The question here is what biaxial strain in the (0001) plane brings the minimum direct gap of Sc2GaInSe6 (R3) to 1.134 eV, within 0.020 eV. Runs with r2SCAN in GPAW are used to find it. The settings covered by the runs are 0, +1, +2 and +3 %. No other settings can be checked with this data.

Starting at 0 %, the calculation gives 1.316 eV. The search started at one end of the available settings. That first value is too high, so the remaining candidates all lie on one side, and +2 % comes next. Its result is 1.178 eV.

Drawing a straight line through the last two results puts the target near +2.6 %. The closest setting that can be used is +3 %, and it gives 1.080 eV. No setting meets the tolerance. The target of 1.134 eV lies between the results for +2 % and +3 %, which are neighbouring settings, but neither result is close enough. The closest is +2 %, with 1.178 eV. A straight line between the two results reaches 1.134 eV at about +2.4 %.